**Finding the biaxial strain in the (0001) plane that gives GaBAsP (R3m) a target mean nearest-neighbour distance**

For GaBAsP (R3m), I searched for the biaxial strain in the (0001) plane that brings the mean nearest-neighbour distance to 2.1254 Å ± 0.0020 Å. All runs used BEEF-vdW in VASP. The available settings are limited to -1.2, 0, +1.2 and +2.4 %, and I have no runs at any other value.

The first run, at 0 %, gave 2.1115 Å. At this point the result is too low. I know that stretching a crystal usually moves its atoms apart, so the next setting to try is +1.2 %. It gave 2.1210 Å. The value moved the right way, but not enough. The next run, at +2.4 %, gave 2.1304 Å. I found no setting that gives 2.1254 Å within the tolerance. The settings +1.2 % and +2.4 % are adjacent, and their results lie on either side of the target without reaching it. Of the two, +1.2 % comes closest with 2.1210 Å. Interpolating linearly, the target would be reached at about +1.8 %.